# HgCdTe2 (P3m1): matching a target density by adjusting the biaxial strain in the (0001) plane

Using GPAW with PBEsol, we search for the biaxial strain in the (0001) plane at which HgCdTe2 (P3m1) has a density of 6.82 g/cm³, to within 0.02 g/cm³. Runs can be done at -2, -1, 0, +1 and +2 %, but not at any setting in between or beyond.

A first calculation at 0 % yields 6.89 g/cm³. The current result is too high. Given that stretching a crystal usually lowers its density, the setting +1 % is the sensible next step, and it yields 6.81 g/cm³.

That is close enough to the target of 6.82 g/cm³, so the search ends after two runs. Between the runs, an interpolated estimate for exactly 6.82 g/cm³ is about +0.87 %.